### Selection of crystals that contain arsenic by minimum direct gap

The aim is to identify, among 9 crystals that contain arsenic, a crystal whose minimum direct gap is 1.3 eV within 0.1 eV. Calculations with r2SCAN in VASP are performed on one candidate at a time. Previous calculations have established the formation energy of each candidate, and these values are summarized in the table.

| candidate | structure | formation energy (eV/atom) |
|---|---|---|
| AlGa3SbAs3 | Pmm2 | -0.42 |
| Ga3As2P | Imm2 | -0.48 |
| Ga7As6P | R3 | -0.47 |
| SrAs2C | R-3m | 0.04 |
| NbPbAsO6 | P312 | -1.93 |
| GaSbAsP | R3m | -0.05 |
| InAsO4 | P3_121 | -1.52 |
| BaMgAsF | P4/nmm | -2.34 |
| Cs4As3Cl3 | Cm | -1.26 |

Among crystals that contain arsenic, previous calculations indicate that a higher formation energy generally accompanies a smaller minimum direct gap. The search is directed accordingly.

The first candidate is Ga7As6P, and its minimum direct gap comes out at 1.1 eV. Since the value falls short of the target, the search turns to a crystal with a lower formation energy, namely Ga3As2P (-0.48 eV/atom). The result is 1.4 eV. The result matches the target of 1.3 eV, so this crystal is the one sought, found after two runs.